The target is a Young's modulus of 89 GPa ± 20 GPa. Among 11 crystals of space group Imm2 that contain nitrogen, candidates are calculated one by one using PBEsol (unnamed code).

For each candidate, the formation energy is available from earlier calculations and is given in the table below.

```
candidate,formation energy (eV/atom)
VWN2,-0.93
Ga5AsP3N,-0.29
TaMoN2,-0.94
Ti2VMoN2,-1.07
ZrHfTiN3,-1.88
ZrV2CN2,-1.08
In5AsP3N,-0.08
AlGa2AsN2,-0.44
Ti2RuMoN2,-0.88
AlGa2N3,-0.87
Al5AsP3N,-0.57
```

Earlier results for crystals of space group Imm2 that contain nitrogen show that a higher formation energy mostly accompanies a lower Young's modulus. This trend guides the choice of candidates.

For Ti2RuMoN2, the first candidate, the calculated Young's modulus is 326 GPa. This is above the target, so the next candidate has a higher formation energy: Ga5AsP3N, with a formation energy of −0.29 eV/atom. It gives 136 GPa. A linear estimate in formation energy gives about −0.14 eV/atom. The best match left is In5AsP3N (−0.08 eV/atom), with 82 GPa. This crystal is therefore identified as the one sought, and no further candidates are examined.